## Dependence of the density of Fe2MoB4 (Immm) on the strain along [001] under uniaxial stress

At what strain along [001] under uniaxial stress does the density of Fe2MoB4 (Immm) come to 7.286 g/cm³, within 0.005 g/cm³? To find out, calculations were run with MACE-MPA-0 in MACE. Calculations are available only at the settings -1.5, -0.75, 0, +0.75 and +1.5 %.

The search begins at 0 %, where the result is 7.265 g/cm³. The value so far is too low. Since stretching a crystal usually lowers its density, the next run used −1.5 %, which gave 7.311 g/cm³. From the last two runs, a linear estimate puts the target at roughly −0.68 %. At −0.75 %, the nearest setting available, the result is 7.289 g/cm³. Since this value is within the tolerance of the target value, no further runs are needed.